One candidate at a time, PBE calculations in GPAW 26.7.0 give the formation energy of 13 crystals that contain titanium, until one reaches -2.142 eV/atom within 0.100 eV/atom.

Earlier calculations provide the volumes per atom below for the candidates.

| candidate | volume per atom (Å³) |
|---|---|
| TiTa (Cmmm) | 17.69 |
| BaSrZrTiO6 (F-43m) | 13.67 |
| TiCrSb (P-62m) | 17.68 |
| TiSnAs2Se2 (Imm2) | 22.29 |
| ZrTiSiGe (P2_1) | 16.96 |
| HfTiMoN3 (Pm) | 10.62 |
| TiGeO4 (P-4m2) | 10.24 |
| Ti2ZnSi (Pmmm) | 14.93 |
| BaTi2SnO6 (Pmm2) | 15.20 |
| TiNbSi2 (P-6m2) | 15.61 |
| TiC (WC type) | 10.82 |
| TiGa3 (I4/mmm) | 16.00 |
| TiNb2C3 (P-3m1) | 10.89 |

Among crystals that contain titanium, a larger volume per atom has mostly gone with a higher formation energy in earlier results. The search uses this as a guide.

The formation energy of Ti2ZnSi, the first candidate, comes out as -0.402 eV/atom. The value is above the target. A candidate with a smaller volume per atom, HfTiMoN3 at 10.62 Å³, gives -1.200 eV/atom. To lower the result, TiGeO4 is chosen for its smaller volume per atom of 10.24 Å³. It gives -2.130 eV/atom. This crystal satisfies the target within tolerance and is the one sought.